Finding the pressure that gives Hf2TiNb2C5 (I4mm) a set mean nearest-neighbour distance

This section looks at the mean nearest-neighbour distance of Hf2TiNb2C5 (I4mm). We look for the pressure where it equals 2.2050 Å, within 0.0010 Å. All runs use PET-OMat-S in UPET. Only the following settings are possible for the runs: 0, 2, 4, 6 and 8 GPa.

We start at 0 GPa. The result is 2.2183 Å. The result was too high, so the setting had to change. From physics, pressure usually brings the atoms closer together. This points to 4 GPa, which gave 2.2080 Å.

We draw a straight line through the last two results. It meets the target at about 5.2 GPa. So we run at 6 GPa, the closest available setting, and get 2.2030 Å. 4 GPa and 6 GPa are neighbouring settings. Their results enclose the target of 2.2050 Å. Still, both miss the tolerance. The nearer result is for 6 GPa, at 2.2030 Å. A straight line between them meets the target at about 5.2 GPa.